## Dependence of the density of Cs2SnCl6 (Fm-3m) on the share of Cl replaced by Br

The aim is to find the share of Cl replaced by Br at which the density of Cs2SnCl6 (Fm-3m) reaches 4.41 g/cm³, within 0.05 g/cm³. Calculations with PBEsol in VASP are used to answer this. Calculations are available only at the settings 0, 33.3, 66.7, 83.3 and 100 %.

The search begins at 0 %, where the result is 3.58 g/cm³.

The result of the first run, made at an end of the range, is too low. Only settings on one side are left, and 66.7 % comes next, giving 4.23 g/cm³.

From the last two runs, a linear estimate puts the target at roughly 85 %. At 83.3 %, the nearest setting available, the result is 4.39 g/cm³.

This meets the target of 4.41 g/cm³ within the tolerance, and the search concludes after three runs.